We search 11 crystals of three elements for an effective electron mass of 0.200 mₑ, within 0.020 mₑ. Each candidate is calculated in turn with PBEsol in ABINIT 10.8.3. For each candidate, the band gap is known from earlier work. The table collects these results.

| candidate | structure | band gap (eV) |
|---|---|---|
| Zn2TeSe | P3m1 | 0.5 |
| MgSc2Se4 | spinel | 1.0 |
| SnPbO3 | P4mm | 1.1 |
| HfSiC2 | P6_3mc | 1.0 |
| YAlO3 | cubic perovskite | 2.8 |
| SrZrO3 | Imma | 3.6 |
| AlBN2 | Pmc2_1 | 4.0 |
| AlGa3S6 | R3 | 1.1 |
| ZrHfS4 | P-4m2 | 0.7 |
| K3I2Cl | P-3m1 | 3.8 |
| MgZnSe2 | Fd-3m | 0.3 |

Earlier results for crystals of three elements show that those with a larger band gap mostly have a larger effective electron mass. This guides the choice of candidate. First comes YAlO3. Its result is 0.447 mₑ. Too high. The next candidate should have a smaller band gap. MgSc2Se4, at 1.0 eV, gives 0.428 mₑ. The result is too high. We turn to a smaller band gap and choose MgZnSe2 (0.3 eV). It yields 0.214 mₑ. This crystal meets the target of 0.200 mₑ. No more candidates need testing.